The aim is to find the share of In replaced by Al at which In2AsP (Cm) has an effective hole mass of 0.169 mₑ, to within 0.007 mₑ. Each trial setting is calculated with RPBE using GPAW 26.7.0. The atomic positions and cell shapes had already been relaxed with r2SCAN, not with the method used for these calculations. Runs are available at 25, 62.5, 75 and 100 % and at no other settings.

At 62.5 %, the starting point, the calculation yields 0.257 mₑ. Since the result is above the target and one run gives no direction, we add a run at 25 %, which yields 0.165 mₑ. This is within the tolerance, so the search is complete.